# Search among crystals that contain carbon for a target effective hole mass

Search over 15 crystals that contain carbon for an effective hole mass of 0.47 mₑ, within 0.05 mₑ. Method: PBE. Program: CP2K. One candidate per run. The band gap of each candidate is known from earlier calculations. The table lists them.

| candidate | band gap (eV) |
|---|---|
| ZrSi4C5 (I-4) | 1.88 |
| Si7GeC8 (R3m) | 1.88 |
| GeSnC2 (P3m1) | 1.73 |
| CaCN2 (R-3m) | 3.57 |
| Y2C2N4O (C2/c) | 3.47 |
| TiSi5C6 (P31m) | 1.79 |
| VInC2 (P6_3mc) | 0.53 |
| ZrSi7C8 (R3m) | 0.96 |
| TiSi4C5 (R3m) | 1.12 |
| TiSi2CO8 (P3) | 3.57 |
| Y3C2I (P-3m1) | 0.33 |
| Ge2PbC3 (P3m1) | 0.98 |
| Si3Sn2C5 (R3m) | 0.89 |
| TaInC2 (P6_3mc) | 0.67 |
| Si16Ge3C (P1) | 0.39 |

Trend for crystals that contain carbon: larger band gap, mostly larger effective hole mass. Used to guide the search.

Starting with Y3C2I gives an effective hole mass of 0.33 mₑ. Too low, so the search moves to a larger band gap. TaInC2 has 0.67 eV and gives 1.32 mₑ. The last two results, joined by a straight line, point to a band gap of about 0.38 eV. Si16Ge3C, at 0.39 eV, is the closest left. It gives 0.22 mₑ. A straight line through the last two points meets the target near a band gap of 0.45 eV. Among those left, VInC2 is nearest with 0.53 eV. Its result is 0.45 mₑ. This is the one that was looked for, with the target of 0.47 mₑ met.